**Search for the pressure that gives CuBiO2 (P3m1) a target lattice parameter c**

The search concerns CuBiO2 (P3m1): which pressure gives a lattice parameter c of 4.8168 Å, within 0.0300 Å? It is carried out with PBE in VASP. Calculations are possible at 0, 4, 8 and 16 GPa and at no other setting.

A first run at 16 GPa gives 4.6305 Å. The value so far is too low. Since pressure usually shortens the lattice parameters, 8 GPa was run next. It gave 4.6711 Å. The step went the right way and fell short, so 4 GPa is tried next. It gives 4.7494 Å. A straight line through the two latest results meets the target at about 0.6 GPa. The setting 0 GPa is taken as nearest and gives 4.8778 Å. The search ends without a match. Between 0 GPa and 4 GPa, which are adjacent settings, the target of 4.8168 Å is crossed, but neither result is within the tolerance. Closest: 0 GPa, giving 4.8778 Å. By linear interpolation, the target would be reached at about 1.9 GPa.